The target is an electron affinity of 2.067 eV for SnO (single layer), within 0.004 eV. We calculate with PBE in SIESTA to locate the strain along a shortest lattice vector under uniaxial stress that gives it. Runs are available at 0, +1.2, +2.4 and +4.8 % and at no other setting.

We start at 0 % and obtain 2.045 eV. The opening run at the edge of the range returns a value below the target. That leaves settings on one side only, and +1.2 % comes next, with a result of 2.053 eV. The linear estimate from the last two runs points to about +3.3 %, so we run at +2.4 %, the closest available setting. It yields 2.075 eV. Between +1.2 % and +2.4 %, two adjacent settings, the result passes through 2.067 eV. Neither setting comes within the tolerance, and the search ends here. +2.4 % lies closest with 2.075 eV. A straight line through both results meets the target at about +2.0 %.